For PbSe (rock salt), the density should come to 7.105 g/cm³, within 0.100 g/cm³, and the task is to find the share of Pb replaced by Sn that does this. Calculations are made with PBEsol in SIESTA 5.4.2. The calculations can be set up at 0, 25, 50, 75 and 100 %, and at no other settings.

First run: at 25 %, the value is 7.678 g/cm³. Too high so far. Since a single run gives no direction, a second one follows at 0 %, with 8.180 g/cm³.

A linear estimate from the last two points puts the target near 54 %. I run at 50 %, the closest setting, and get 7.162 g/cm³. With this result inside the tolerance, the search is complete after three runs.